Matching a required in-plane stress of KSc3VP4 (P-43m) through the biaxial strain in the (001) plane

The question was at which biaxial strain in the (001) plane KSc3VP4 (P-43m) would have an in-plane stress of -0.71 GPa, to within 0.10 GPa. Calculations with LDA in VASP were used to answer it. For this question, the available settings were -2.4, -1.2, +1.2 and +2.4 %, and each run used one of these values.

At +2.4 %, the first calculation gave 1.23 GPa. At this point the value was too high. From physics, more stretching needs more tensile stress. Following this, -1.2 % was run next and gave -0.71 GPa. As this was close enough to -0.71 GPa, the search was finished.